## Finding the strain along [100] under uniaxial stress that gives Ta3WC4 (C2/c) a target volume per atom

Using LDA in VASP, we looked for the strain along [100] under uniaxial stress at which the volume per atom of Ta3WC4 (C2/c) equals 10.61 Å³ to within 0.01 Å³. The calculations can only be carried out at -0.8, 0, +0.8 and +1.6 %, so the answer has to come from among these settings.

The first run, at 0 %, gives 10.65 Å³. Our current value is too high. Physics points the way here: stretching a crystal usually gives it more volume. Following that, we moved to -0.8 % and obtained 10.61 Å³. The result is within the tolerance, which completes the search after two runs.